Calculations with PBEsol in the unnamed plane-wave code are used to determine the pressure at which the mean nearest-neighbour distance of IrO2 (rutile) comes to 1.946 Å, within a tolerance of 0.001 Å. The settings available for the runs are limited to 0, 1.5, 3 and 4.5 GPa.

We begin at 0 GPa, where the calculation yields 1.953 Å. The result up to this point is too high. It is known that pressure usually brings the atoms closer together, so the setting has to be shifted accordingly, and with 3 GPa the calculation gives 1.945 Å. The result is close enough to the target value of 1.946 Å to fall within the tolerance, and the search is complete after two runs.